**Setting the volume per atom of GaInTeSe (P2/m) by varying the pressure**

We ask at which pressure the volume per atom of GaInTeSe (P2/m) reaches 24.813 Å³, within 0.080 Å³. We answer this with PBE calculations in VASP 6.6.1. Calculations are available only at 0, 1, 2 and 3 GPa.

At 0 GPa, the first calculation yields 26.543 Å³.

The current result is too high. It is known that pressure lowers the volume per atom. This points to 2 GPa, which yields 25.317 Å³.

Fitting a straight line to the last two points gives roughly 2.8 GPa. The nearest setting we can use is 3 GPa. It returns 24.854 Å³.

This is within the tolerance, so no further run is needed.